This search aimed to find, among 12 crystals that contain lead, one whose formation energy came within 0.1000 eV/atom of -0.8511 eV/atom. Each candidate was calculated in turn with PBEsol using SIESTA. The table below lists the volume per atom of the candidates, as obtained in earlier calculations.

```
candidate             structure  volume per atom (Å³)
Pb4Se3S                   P-6m2                  34.8
Sn3Pb                     I-42d                  28.6
GeSnPb6C4                    C2                  23.8
CaCuPbO4                   I4mm                  12.1
SnPbO3         cubic perovskite                  13.9
BaPbC2S2N2Cl2                Pm                  21.4
CoAuPb4                    I422                  23.3
AlPb                       C2/m                  24.3
GePb3C2                  C222_1                  22.9
BaPbP                     P-6m2                  31.2
HfPbO3         cubic perovskite                  14.0
MgSnPbS3                   P3m1                  22.8
```

Among crystals that contain lead, earlier results had shown that a larger volume per atom was mostly accompanied by a higher formation energy. I used this to choose the next candidate. Starting with GePb3C2, the formation energy was found to be 1.2021 eV/atom. The result was too high. A candidate with a smaller volume per atom was therefore chosen, CaCuPbO4 at 12.1 Å³, and it gave -1.5103 eV/atom. A linear estimate from the last two results put the target near a volume per atom of 14.7 Å³. The closest remaining candidate was HfPbO3 (14.0 Å³), which gave -2.6648 eV/atom. Contrary to the rule of thumb, HfPbO3 moved the result away from the target. The volume per atom evidently did not decide the outcome on its own, and the search went on. To bring the value up, the search moved to a larger volume per atom: MgSnPbS3, with 22.8 Å³, gave -0.8488 eV/atom. The search therefore ended with this crystal, which came within the tolerance of the target.